The mean nearest-neighbour distance should be 2.9734 Å, within 0.0300 Å. Candidates: 10 crystals that contain titanium, calculated in turn with MACE-MPA-0 in MACE 0.3.16. Already available for all candidates is the mean atomic mass:

```
candidate	structure	mean atomic mass (u)
Ti2Mo5	C2/m	82.2
Ba2TiTe4	I4/mmm	119.0
TiMo3N4	P-6m2	49.0
TiNi4SiO8	F-43m	31.3
TiVC	R3m	36.9
HfTiN2O	I4mm	54.1
La2TiVO6	P4/mmm	47.3
ZrHfTiSiO8	Pmm2	39.5
Ti6GaBSb	P-6	54.4
TiTa2NbCo8	R3m	81.2
```

For crystals that contain titanium, earlier results link mean atomic mass and mean nearest-neighbour distance: where the mean atomic mass is higher, the mean nearest-neighbour distance is mostly larger as well. This sets the order of the search.

1. TiMo3N4 is calculated first and gives 2.1469 Å.
2. Too low, so a crystal with a higher mean atomic mass is next: Ba2TiTe4 (mean atomic mass 119.0 u). It gives 2.9701 Å.

This crystal matches the target within the tolerance, which ends the search after two runs.